The pressure at which the density of MgZn2O3 (P3m1) reaches 5.07 g/cm³, within 0.03 g/cm³, was determined by calculations with PBE in GPAW. Only 0, 4, 8, 12 and 16 GPa are available as settings for these runs.

At 0 GPa, the first run gave 4.57 g/cm³. It is known that pressure raises the density. With the current value too low, the search was therefore moved to 8 GPa, where 4.84 g/cm³ was found. From a straight line through the last two runs, the target is expected at about 14.8 GPa. The closest available setting is 16 GPa, and it gave 5.07 g/cm³. The tolerance is met by this value, so the search was concluded.